### Finding the pressure that gives a target density for WMoO6 (P4/mmm)

The aim is the pressure at which WMoO6 (P4/mmm) has a density of 5.96 g/cm³ (tolerance 0.01 g/cm³). Runs were done with LDA in the unnamed code. The setting can only take the values 0, 3, 6 and 12 GPa.

Starting at 0 GPa gives 5.82 g/cm³.

Current result: too low. Pressure raises the density, so the correction points one way, and 6 GPa is the next run. It gives 5.96 g/cm³.

The target was 5.96 g/cm³, and this result is within the tolerance, which ends the search.